Search over strain along [001] under uniaxial stress for a target band gap of MgSe (rock salt)

The aim was to find the strain along [001] under uniaxial stress at which the band gap of MgSe (rock salt) reached 1.501 eV, within 0.010 eV. This was answered with LDA (VWN) calculations in FLEUR. The crystal structures had been relaxed with r2SCAN beforehand. The set of settings was fixed in advance at 0, +1.2, +2.4 and +3.6 %, so runs could be made at these values only.

A first run at 0 % gave 1.645 eV. With the first run already at the end of the available settings and its result too high, only one side was left to search. The run at +1.2 % followed and gave 1.567 eV.

The last two runs, joined by a straight line, met the target near +2.2 %. The next run used +2.4 %, as near as was available, and gave 1.497 eV. This was within the tolerance, and the search ended after three runs.